## Searching crystals of space group P-4m2 that contain sulfur for a target Debye temperature

Goal of this workflow: among 11 crystals of space group P-4m2 that contain sulfur, find one whose Debye temperature is within 5.0 K of 386.9 K. The candidates are calculated one at a time in UPET at the PET-OMat-S level. The following table gives the mean atomic mass of each candidate, known before the search starts.

```
candidate  mean atomic mass (u)
MgCdS2                       50
Cd2TeS                       96
CdZnS2                       60
ZnCuS2                       48
CuInS2                       61
Hg2TeS                      140
CdHgS2                       94
MgMnS2                       36
BeCuS2                       34
Zn2TeS                       73
AgGaS2                       60
```

Earlier results for crystals of space group P-4m2 that contain sulfur show that those with a higher mean atomic mass mostly have a lower Debye temperature. This guides which candidate to try next.

We start with Zn2TeS, which gives 260.6 K.

That is too low, so we move to a crystal with a lower mean atomic mass: BeCuS2, at 34 u. It gives 386.6 K.

The result lies within the tolerance, which makes this crystal the answer.